The task is to find the biaxial strain in the (0001) plane at which FeCoNi2 (R-3m) has a mean nearest-neighbour distance of 2.467 Å. A deviation of 0.002 Å is allowed. Each run uses EAM in LAMMPS. The calculations can be done only at -1.5, -1, -0.5 and 0 %.

The first run is at 0 %. It gives 2.504 Å. The last result was too high. The next step follows from the fact that stretching a crystal usually moves its atoms apart. We therefore try -0.5 %. The run gives 2.492 Å. Draw a straight line through the last two results. It meets the target near -1.54 %. The closest setting we can use is -1.5 %, which gives 2.466 Å. The result agrees with 2.467 Å within the tolerance. The search ends after three runs.

Every run from this section appears in the following table. The rows follow the order of the runs.

| strain (%) | mean nearest-neighbour distance (Å) |
|---|---|
| 0 | 2.504 |
| -0.5 | 2.492 |
| -1.5 | 2.466 |